To identify the strain along [001] under uniaxial stress giving a transverse strain of 0.402 % (tolerance 0.070 %) for Ta3NbC4 (Cmmm), we performed PBE calculations in VASP 6.6.1 at several settings. Runs are available at -3, -1.5, +1.5 and +3 % and at no other settings.

Starting at +3 %, we obtain -0.713 %. Given that a crystal that is stretched in one direction usually shrinks across it, and that the value found so far is too low, the search continues at +1.5 %. The result there is -0.351 %. A straight line through the last two runs reaches the target at about -1.6 %. The nearest available setting is -1.5 %, which gives 0.354 %. This lies within the tolerance, and the search ends here.

The runs discussed in this section are tabulated below in order of execution.

```
strain (%),transverse strain (%)
3,-0.713
1.5,-0.351
-1.5,0.354
```